**Which biaxial strain in the (010) plane gives Mg6ZnCdO8 (P2/m) the minimum direct gap we want**

At what biaxial strain in the (010) plane does the minimum direct gap of Mg6ZnCdO8 (P2/m) come to 2.642 eV (within 0.009 eV)? To find out, we ran WC calculations in FLEUR MaX-R8.1. Before these calculations, all structures were relaxed with r2SCAN. The available settings are 0, +0.5, +1 and +1.5 %, and no others can be run.

The first result, at +0.5 %, is 2.713 eV. That is too high, and from one run we cannot tell which way to go, so the second run is at +1.5 %. It gives 2.578 eV.

A straight line through the last two runs reaches the target at about +1.03 %. The nearest available setting is +1 %, which gives 2.647 eV. This is close enough to the target of 2.642 eV, which ends the search after three runs.

Here are all the runs described above, in the order we did them:

| strain (%) | minimum direct gap (eV) |
|---|---|
| 0.5 | 2.713 |
| 1.5 | 2.578 |
| 1 | 2.647 |